The question here is at which pressure the mean nearest-neighbour distance of Mg3Zn2O5 (R-3m) reaches 2.094 Å, within 0.001 Å. I answered it with r2SCAN+rVV10 calculations in the unnamed code. I could run the calculations only at the following settings: 0, 2, 4 and 8 GPa.

A first run at 0 GPa resulted in 2.104 Å. The last result was too high, and because pressure usually brings the atoms closer together, the following run used 4 GPa. It returned 2.089 Å. According to a linear estimate, the target lies at about 2.7 GPa. The run at 2 GPa, as close to this as the settings allow, gave 2.096 Å. This search found no suitable setting. For the neighbouring settings 2 GPa and 4 GPa, the results lie on either side of 2.094 Å, each outside the tolerance. I take 2 GPa, at 2.096 Å, as the closest, and linear interpolation suggests about 2.6 GPa.